The task is to find the strain along [001] under uniaxial stress at which the mean nearest-neighbour distance of MnCo (CsCl type) reaches 2.463 Å, to within 0.001 Å. Calculations with MS1 in VASP are used to answer it. Only the settings 0, +1.5, +3 and +4.5 % are available for calculation.

We began at 0 %, which gives 2.455 Å.

It is known that stretching a crystal usually moves its atoms apart. As the present value is too low, the next run uses +3 %, which returns 2.463 Å.

That is close enough to the target, and the search stops at this point.